For CdHgS2 (P3m1), the question was at which biaxial strain in the (0001) plane its volume per atom would equal 24.80 Å³, to within 0.04 Å³. Runs with LDA in GPAW 26.7.0 were made to answer it. Runs were possible at -1.2, 0, +1.2 and +2.4 % and at no intermediate or further settings.

The search began at -1.2 %, which gave 23.92 Å³. The result up to this point had been too low. As stretching a crystal usually gives it more volume, +1.2 % lay on the side that should correct this, and it gave 24.51 Å³. A straight line through the last two runs reached the target at about +2.4 %. The nearest available setting was +2.4 %, which gave 24.80 Å³. This met the target within the tolerance, which concluded the search.